The question was at which biaxial strain in the (001) plane the density of LiCl (rock salt) came to 2.127 g/cm³, within 0.006 g/cm³. This was answered by r2SCAN calculations in GPAW 26.7.0. We could run the calculations at -2, -1, 0, +1 and +2 %, and at no other settings.

A first calculation at 0 % gave 2.101 g/cm³. So far the result was too low. It is known that stretching a crystal usually lowers its density. On that basis -1 % was chosen next. It gave 2.129 g/cm³. The result lay within the tolerance, so the search stopped there. Interpolated between runs: exactly 2.127 g/cm³ at about -0.93 %.